Suppose we need ZnHgSeS (P3m1) with a volume per atom of 24.282 Å³, within 0.070 Å³. Which biaxial strain in the (0001) plane achieves this? Calculations with SevenNet-0 in SevenNet 0.13.0 will tell. Calculations are available only at the following settings: -4.5, -3, -1.5 and 0 %.

At 0 %, the first result is 25.210 Å³.

Recall that stretching a crystal usually gives it more volume. The value so far being too high, the next run takes -3 %, and the result is 24.303 Å³. Since this result is within the tolerance of the target, no further run is needed.